The question is which of 14 crystals of four elements has an effective electron mass of 0.131 mₑ, within 0.010 mₑ. The effective electron mass is calculated with PBEsol in PySCF, one candidate at a time. Before these calculations, the structures had been relaxed with a different method, PBE. The minimum direct gap of every candidate is available from previous calculations, listed below.

```
candidate    structure  minimum direct gap (eV)
ZrHfSn2O8         Cmm2                     2.31
Ca2CdHgS4         P3m1                     0.78
Cd2PbSeS2         P3m1                     1.24
Al5SbAs3P         Imm2                     1.00
YScInN3           P3m1                     1.97
SrSn2PbO6       P4/mmm                     1.56
GeSn2Te2Se        P3m1                     0.37
Sr2TiPbO6       P4/mmm                     0.78
Sc2Al3In3N8       Cmm2                     1.50
ScTaPb2O6         Pmm2                     2.62
HfSi2SnO8        I-4m2                     2.41
Zn2CdHgS4         P3m1                     0.53
HfTiPb2O6          R3m                     2.68
Al4SbAsP2         Amm2                     0.51
```

A rule of thumb from earlier work on crystals of four elements: where the minimum direct gap is larger, the effective electron mass is mostly larger. This guides the choice here. I started with SrSn2PbO6, which gives 0.191 mₑ. The result is above the target, so I moved to a crystal with a smaller minimum direct gap, namely Sc2Al3In3N8 (1.50 eV). That gives 0.243 mₑ. The result for Sc2Al3In3N8 moved away from the target. The minimum direct gap is a guide here, not the whole story. We are above the target, so I chose Cd2PbSeS2, which has a smaller minimum direct gap (1.24 eV). The calculation gives 0.239 mₑ. That is too high, so the next candidate should have a smaller minimum direct gap: Al5SbAs3P, with 1.00 eV. It gives 0.199 mₑ. The linear estimate through the last two runs is a minimum direct gap near 0.59 eV. The best match left is Zn2CdHgS4, with 0.53 eV, giving 0.084 mₑ. The result is below the target, so I moved to a crystal with a larger minimum direct gap, namely Ca2CdHgS4 (0.78 eV). That gives 0.130 mₑ. So this crystal is the one, found after six runs.